## Searching among tin-doped crystals for a target maximum gap near the Fermi level

Goal: find which of 12 tin-doped crystals has a maximum gap near the Fermi level of 0.38 eV, within 0.09 eV. We calculate the maximum gap near the Fermi level one candidate at a time with PBE in the unnamed code.

The table below gives the distance to the site's neighbours of each candidate, taken from earlier calculations.

<table>
<tr><th>candidate</th><th>crystal structure</th><th>defect</th><th>mean distance to neighbours (Å)</th></tr>
<tr><td>MgZnO2</td><td>P-4m2</td><td>Sn-doped, cell of 32 atoms</td><td>2.2361</td></tr>
<tr><td>AlGaAsP</td><td>I2_12_12_1</td><td>Sn-doped, cell of 32 atoms</td><td>2.6277</td></tr>
<tr><td>AlGaB4N6</td><td>Cm</td><td>Sn-doped, cell of 72 atoms</td><td>2.0245</td></tr>
<tr><td>In4SiGe3O14</td><td>R-3m</td><td>Sn-doped, cell of 44 atoms</td><td>2.0753</td></tr>
<tr><td>Mg2SiO4</td><td>spinel</td><td>Sn-doped, cell of 56 atoms</td><td>1.9717</td></tr>
<tr><td>ScAlInN3</td><td>Cc</td><td>Sn-doped, cell of 36 atoms</td><td>2.0852</td></tr>
<tr><td>ScAl3C3</td><td>P6_3/mmc</td><td>Sn-doped, cell of 56 atoms</td><td>2.1832</td></tr>
<tr><td>AlGa3O6</td><td>R3</td><td>Sn-doped, cell of 40 atoms</td><td>2.1531</td></tr>
<tr><td>LaBiI2O2</td><td>–</td><td>Sn-doped, sheet, cell of 24 atoms</td><td>2.2903</td></tr>
<tr><td>AlGa2As3</td><td>Imm2</td><td>Sn-doped, cell of 30 atoms</td><td>2.6762</td></tr>
<tr><td>Li4Zn4AsP3</td><td>P-43m</td><td>Sn-doped, cell of 48 atoms</td><td>2.6302</td></tr>
<tr><td>InAlN2</td><td>I-42d</td><td>Sn-doped, cell of 32 atoms</td><td>2.1472</td></tr>
</table>

Earlier work on tin-doped crystals suggests a rule of thumb: where the distance to the site's neighbours is larger, the maximum gap near the Fermi level is mostly smaller. We follow it here. Run 1 is Sn-doped AlGa3O6, and the maximum gap near the Fermi level comes out as 2.54 eV. Too high, so we chose Sn-doped AlGa2As3, with a larger distance to the site's neighbours of 2.6762 Å. It gives 0.46 eV. So this crystal is the one the search was after. Done after two runs.